Finding the right strain along [001] under uniaxial stress for a chosen mean nearest-neighbour distance in KTaO3 (cubic perovskite)

At which strain along [001] under uniaxial stress does the mean nearest-neighbour distance of KTaO3 (cubic perovskite) reach 2.161 Å, within 0.002 Å? Calculations with PBEsol in VASP 6.6.1 can answer this. Runs were possible at a fixed set of settings only. These were -4.5, -3, -1.5 and 0 %.

The first run is at -4.5 %. It gives 2.120 Å. The search tries -3 % next and gets 2.133 Å. The reason for this choice is simple. The value was too low, and stretching a crystal usually moves its atoms apart. A straight line through the last two runs hits the target at about +0.2 %. The nearest available setting is 0 %. It gives 2.160 Å. That meets the target of 2.161 Å, so the search is over.

The table below lists every run described above, in the order they were made.

```
strain (%)  mean nearest-neighbour distance (Å)
-4.5                                      2.120
-3                                        2.133
0                                         2.160
```